Of 13 crystals of three elements, which reaches a mean nearest-neighbour distance of 1.93 Å (tolerance 0.03 Å)? Each candidate is calculated in turn with LDA in VASP.

Each candidate's mean atomic mass is already available:

| candidate | structure | mean atomic mass (u) |
|---|---|---|
| AlGa3O6 | R-3 | 33 |
| Mg3H4Se5 | P-3m1 | 39 |
| Hg3Te2Se | P3m1 | 156 |
| Fe4Si3C | R3 | 40 |
| Pt3Ru3W2 | P-6m2 | 157 |
| Ga4InN5 | R3m | 46 |
| ZnCo2Ag | C2/m | 73 |
| Ni2CuSn | Heusler | 75 |
| LaGa3Au | I-4m2 | 109 |
| Ga7AsP6 | R3m | 53 |
| Ga4AsN3 | P3m1 | 49 |
| Al2Co3Ni3 | P-6m2 | 51 |
| HfTiSi2 | Pmc2_1 | 71 |

For crystals of three elements, mean atomic mass and mean nearest-neighbour distance have mostly risen together in earlier results: a higher mean atomic mass, a larger mean nearest-neighbour distance. Candidates are picked accordingly.

The first candidate, Ga7AsP6, gives 2.34 Å. The result is too high. The next candidate is AlGa3O6, with a lower mean atomic mass of 33 u. It gives 1.89 Å. The last two results, joined by a straight line, place the target near a mean atomic mass of 35 u. Of the remaining candidates, Mg3H4Se5 (39 u) is closest. Result 1.89 Å. Being below the target, this result points to a crystal with a higher mean atomic mass. Ga4InN5, whose mean atomic mass is 46 u, gives 1.94 Å. This crystal is the one sought. Search complete.